The task is to find the share of Hg replaced by Mg that brings the longitudinal speed of sound of HgTe (zinc blende) to 2.908 km/s, within 0.060 km/s, using r2SCAN in VASP. Before guessing, remember that the setting can only be 0, 25, 50, 75 and 100 %, because those are the runs we are able to do.

At 100 %, the first calculation comes out at 3.878 km/s. Look at where we started: an end of the range, and the value was already too high. Only one direction is left, so we go to 50 %, which gives 3.145 km/s. A linear estimate from the last two runs points to about 34 %. Taking the nearest available setting, 25 %, we get 2.929 km/s. Here the result is inside the tolerance, and the search is done after three runs.